This search looks for the biaxial strain in the (100) plane at which K2NbSbO6 (Pmm2) reaches a minimum direct gap of 1.940 eV, within 0.020 eV. I ran the calculations with PBEsol in VASP 6.6.1. Calculations can be carried out at -3, -2, -1 and 0 % and at no other setting.

The first run, at 0 %, gave 1.554 eV.

I started at the end of the available range and got a value that was too low. That leaves only the settings on one side, and I continued with -1 %, which gave 1.625 eV.

The last step went the right way but not far enough, so I ran -2 % next. It gave 1.741 eV.

The linear estimate from the two latest runs is -3.7 %. Taking the nearest setting, -3 %, I obtained 1.942 eV.

The result lies within the tolerance of the target, so no further runs are needed.